Candidates among crystals that contain iodine with a prescribed mean nearest-neighbour distance

Among 10 crystals that contain iodine, a crystal with a mean nearest-neighbour distance of 3.23 Å, within 0.01 Å, is sought. Calculations with optB86b-vdW in VASP are carried out for one candidate after another. The mean atomic mass of each candidate is already known and is listed below.

```
candidate,mean atomic mass (u)
ReMoP2I2 (Pmc2_1),99.7
MgScSe2I (I-4m2),70.8
MgZr2IN3 (P4/mmm),53.7
ReWMo2P4I4 (Pm),99.5
Hf2Si2PI (P4mm),95.2
Hf2Ge2PI (P4mm),110.0
ScBi2S4I (P4/mmm),89.8
Hf2Sn2PI (P4mm),125.4
PbI2 (Cmce),153.7
ScSb2S4I (P4/mmm),68.0
```

The choice was guided by earlier results for crystals that contain iodine, in which the mean nearest-neighbour distance is mostly larger where the mean atomic mass is higher. The calculation for the first candidate, MgScSe2I, yields 2.66 Å. A crystal with a higher mean atomic mass is required, as the last value is too low. Hf2Sn2PI, whose mean atomic mass is 125.4 u, yields 2.87 Å. With the result too low, PbI2 is taken next, as its mean atomic mass of 153.7 u is higher. It gives 3.23 Å. The target of 3.23 Å is matched within the tolerance by this crystal, and the search was closed after three runs.